Among 8 crystals of space group P3m1, one with a basal-plane lattice thermal conductivity at 300 K of 6.4 W/(m K) (tolerance 0.9 W/(m K)) is sought. Each candidate is calculated separately, PET-OMat-S in UPET.

From earlier calculations, the transverse speed of sound of each candidate is known:

| candidate | transverse speed of sound (km/s) |
|---|---|
| Al4Sb3As | 2.713 |
| MgCd3Te2Se2 | 1.672 |
| Mg2ZnCdO4 | 2.911 |
| Zn3Te2S | 2.171 |
| Mg2ZnCdS4 | 2.546 |
| Mg2ZnCdTe4 | 1.752 |
| In2AsP | 2.356 |
| Cd5HgTe4Se2 | 1.526 |

The choice of candidates follows a trend seen earlier for crystals of space group P3m1. Those with a higher transverse speed of sound mostly have a higher basal-plane lattice thermal conductivity at 300 K.

The search starts at Cd5HgTe4Se2, which gives a basal-plane lattice thermal conductivity at 300 K of 1.6 W/(m K). To bring the value up, Mg2ZnCdTe4 is chosen for its higher transverse speed of sound (1.752 km/s). Result: 4.4 W/(m K). Too low. Zn3Te2S, whose transverse speed of sound is 2.171 km/s, is higher in transverse speed of sound and gives 4.9 W/(m K). The result is too low. Moving to a higher transverse speed of sound, In2AsP at 2.356 km/s gives 29.9 W/(m K). Outcome of the search: no match. By the guiding rule and the data, the wanted transverse speed of sound lies between 2.171 km/s and 2.356 km/s, and no untried candidate has a value between these two. Runs made: four runs. Closest value: 4.9 W/(m K), for Zn3Te2S.